# Selecting one of the crystals of space group Immm by its Young's modulus

The question here is which of 10 crystals of space group Immm has a Young's modulus of 510.54 GPa, to within 9.00 GPa. I calculated the Young's modulus of the candidates one after another with PET-OMAD-S, using UPET 0.3.1.

Table 1 lists the volume per atom of each candidate, taken from earlier calculations.

```
candidate  volume per atom (Å³)
TaVB4                      8.42
WGe3O8                    10.12
NbAl2C3                   10.14
W3SiO8                    10.13
Sc3In2N5                  11.71
GaBSbAs                   18.05
NbPd2                     15.27
TiNb2C3                   10.66
ScAl6Cu6                  13.73
Hf2Ti5N7                   9.94
```

Earlier results for crystals of space group Immm show that those with a larger volume per atom mostly have a lower Young's modulus. I used this trend to guide the choice of candidates. The first candidate was Sc3In2N5, for which I obtained a Young's modulus of 283.88 GPa. With the result too low, I selected Hf2Ti5N7, which has a smaller volume per atom of 9.94 Å³. It yielded 371.55 GPa. That is too low. Moving to a smaller volume per atom, I calculated TaVB4, whose volume per atom is 8.42 Å³, and found 506.61 GPa. This agrees with 510.54 GPa within the tolerance, so no further candidates needed to be examined.